At which thickness of a film with (110) faces does FeCo (CsCl type) reach a density of states near the Fermi level of 0.71 states/eV per atom, to within 0.01 states/eV per atom? This is settled by PBE calculations run in FLEUR. No relaxation was part of these runs. The structures had already been relaxed with PBEsol. Only 4, 5.9, 7.9 and 9.9 Å are available as settings for the runs.

The search starts at 4 Å, which gives 0.79 states/eV per atom. With the starting run at the edge of the range and its value too high, all remaining candidates lie on one side. Result for 5.9 Å: 0.71 states/eV per atom. Close enough to 0.71 states/eV per atom. Done after two runs.